Calculations with PBEsol, run in the unnamed code, are used to find the strain along [001] under uniaxial stress that brings the basal-plane Drude plasma energy of NbH2 (fluorite) to 6.191 eV, allowing 0.020 eV either way. Only certain settings are open to the calculations here, namely -2.4, -1.2, +1.2 and +2.4 %.

At −1.2 %, the starting point, the result is 6.120 eV. Too low, then. Since one result says nothing about the direction of change, a further run follows at +2.4 %, producing 5.829 eV. If the last two results are joined by a straight line, the target lies at about −2.1 %. The nearest setting available, −2.4 %, gives 6.187 eV. Close enough to the target of 6.191 eV, that result ends the search.